The question here is the strain along [010] under uniaxial stress at which AlIn5As6 (Cm) attains a density of 5.309 g/cm³, within 0.004 g/cm³, and it is answered by calculations with PBEsol in VASP 6.6.1. Runs could be performed at -2, -1, 0, +1 and +2 % and at no other settings.

A first calculation at 0 % gives 5.331 g/cm³.

The value so far was too high. Since stretching a crystal usually lowers its density, the next run moved to +1 %, which gave 5.311 g/cm³. That result is within the tolerance, and no further runs were needed.